Searching crystals of four elements for a chosen volume per atom

We're looking among 12 crystals of four elements for one with a volume per atom of 10.352 Å³, give or take 0.500 Å³. Each candidate is calculated with PBEsol in VASP, one after the other.

Here's the mean atomic mass of each candidate, known before we start.

```
candidate,structure,mean atomic mass (u)
CsLiMoO4,Cm,42.8
Ba2CuB6O12,R-3,28.3
Bi2Sb2Te3S3,Cm,114.0
Sr2TiFeO6,Fm-3m,37.5
Mg2BiSbN4,I-4m2,54.4
MnCoSiGe,P2_1,53.6
Zr4In2CN,P-3m1,77.6
ScAuTeS,Pmm2,100.4
MgZn2CdO4,P1,41.4
Nb2MoCN2,P-6m2,53.6
Co2NiPdSn4,P-3m1,94.7
Sc2AlFeO6,R3,26.9
```

Among crystals of four elements, a higher mean atomic mass has mostly gone with a larger volume per atom in earlier results, so we can use the mean atomic mass as a guide.

First we calculate Zr4In2CN. The result is 17.518 Å³. We're over the target, so the next candidate should have a lower mean atomic mass. CsLiMoO4 has 42.8 u, and it comes out at 22.398 Å³. Against what the rule of thumb suggests, CsLiMoO4 takes us further from the target, which shows the mean atomic mass isn't the whole story. Since that's too high, we look for a lower mean atomic mass. For Sc2AlFeO6 the mean atomic mass is 26.9 u, and the result is 10.347 Å³. Since the result is within the tolerance of the target value, this is the crystal we wanted.